Out of 12 crystals that contain selenium, we look for one with a minimum direct gap of 1.226 eV, within 0.030 eV, and compute the minimum direct gap one candidate at a time with r2SCAN+rVV10 in VASP. The geometry comes from another method: we relax each crystal structure with r2SCAN+D3(BJ) before computing anything else.

The table gives the mean atomic mass of each candidate, which we know from the start:

| candidate | structure | mean atomic mass (u) |
|---|---|---|
| HfPt3Se5S3 | Pm | 105 |
| PtSn2Se2S4 | C2/m | 80 |
| H5SeC9ClO | P-1 | 14 |
| GaSe | R3m | 74 |
| Ga3In5Se5S3 | Pm | 80 |
| Hf2Sn2Se5S3 | Cm | 90 |
| ZrSeS2 | Pm | 59 |
| ZnSnTeSe | P-6m2 | 98 |
| HfPtSe4 | P2/m | 115 |
| Mo2Se3S | P-3m1 | 77 |
| WMo3Se4S4 | P3m1 | 76 |
| Bi2Se3 | R-3m | 131 |

Earlier results for crystals that contain selenium show that those with a higher mean atomic mass mostly have a smaller minimum direct gap. We use that to pick which candidate to try. We try H5SeC9ClO first and find 1.291 eV. Too high. We move to a higher mean atomic mass and take ZrSeS2, whose mean atomic mass is 59 u. It gives 1.234 eV. This crystal meets 1.226 eV, and we need to look no further.